Among 8 crystals of space group I4/mmm, we seek one with a formation energy of −2.8125 eV/atom (within 0.1000 eV/atom). Candidates are calculated singly, with revPBE in SIESTA, until one meets this.

The mean atomic mass is already known for every candidate and is listed in the table below.

```
candidate,mean atomic mass (u)
LaPd2As2,100
In3Sn,116
Nb2W3,147
InSn3,118
BaRu2As2,98
Sr3V2O7,40
Nb4SiCN2,55
Sr2VO4,41
```

Since earlier results for crystals of space group I4/mmm show the formation energy mostly to be higher when the mean atomic mass is higher, the candidates are chosen with this in mind. The search begins with In3Sn, for which the calculation gives 0.0257 eV/atom. That is too high, so the next candidate is a crystal with a lower mean atomic mass: Sr3V2O7, whose mean atomic mass is 40 u. It gives −2.7557 eV/atom. The result fits the target, so this is the crystal in question. In all, two runs were made.